Using VASP with r2SCAN0, we locate the biaxial strain in the (001) plane at which Si3Sn (Fmm2) reaches a minimum direct gap of 1.49 eV to within 0.02 eV. Before computing these values, we optimize the structures with r2SCAN. The available settings are limited to -0.5, 0, +0.5 and +1 %.

The search begins at 0 %, which gives 1.65 eV. The result lies above the target, so we probe −0.5 % to see which way the value moves. This run gives 1.67 eV.

The value moves away from the target. We therefore turn to +0.5 %, on the opposite side, and obtain 1.56 eV. A straight line through the last two runs reaches the target at about +1.14 %. The nearest available setting is +1 %, which gives 1.44 eV. The search ends without a match. The neighbouring settings +0.5 % and +1 % bracket the target of 1.49 eV, yet both results lie outside the tolerance. +1 % comes closest, at 1.44 eV, and a straight line between the two results crosses the target near +0.79 %.